## Finding the pressure that gives TiAlW (P-6m2) a desired lattice parameter a

We want to find the pressure at which TiAlW (P-6m2) has a lattice parameter a of 4.54 Å, to within 0.01 Å, using PBE calculations in CP2K. Calculations are available only at the following settings: 0, 2.5, 5 and 7.5 GPa.

Starting at 7.5 GPa, the result is 4.48 Å. With the result too low, we can rely on a simple physical fact: pressure usually shortens the lattice parameters. The setting that this suggests next is 5 GPa, and it gives 4.50 Å.

A straight line through the last two runs reaches the target at about 0.0 GPa. The nearest available setting is 0 GPa, which gives 4.54 Å. The result lies within the tolerance of the target value, so no further runs are needed.